The question here is which of 10 crystals of space group P3m1 reaches a band gap of 1.564 eV, within 0.100 eV. Candidates are calculated one after the other with G0W0@PBE, using VASP 6.6.1. The crystal structures had been relaxed with LDA before these calculations were made.

Below, the candidates are listed with their mean atomic mass, which did not need to be calculated for the search.

| candidate | mean atomic mass (u) |
|---|---|
| ScAl4GaN6 | 25.6 |
| YGaBiN3 | 68.3 |
| Al2GaInN4 | 36.8 |
| ScAlInN3 | 38.1 |
| MgZn2Se3 | 65.3 |
| In3AsP2 | 80.2 |
| GaIn2AsP2 | 72.7 |
| Al2SbAs | 62.7 |
| Mg4Te3Se | 69.9 |
| AlGa2As3 | 65.2 |

Within crystals of space group P3m1, previous results show an opposite trend between the two properties: as the mean atomic mass increases, the band gap mostly decreases. The next candidate is chosen with this in mind.

1. The search begins with Mg4Te3Se, which gives 3.347 eV.
2. To bring the result down, the search picks a crystal with a higher mean atomic mass: In3AsP2 (80.2 u). It gives 0.837 eV.
3. By a linear estimate from the last two results, the target corresponds to a mean atomic mass near 77.2 u. The closest remaining candidate is GaIn2AsP2 (72.7 u), which yields 1.254 eV.

This search did not find a matching crystal in three runs. Its results, read together with the search rule, place the wanted mean atomic mass between 69.9 u and 72.7 u. No untried candidate has a mean atomic mass within those bounds. The closest value obtained was 1.254 eV, for GaIn2AsP2.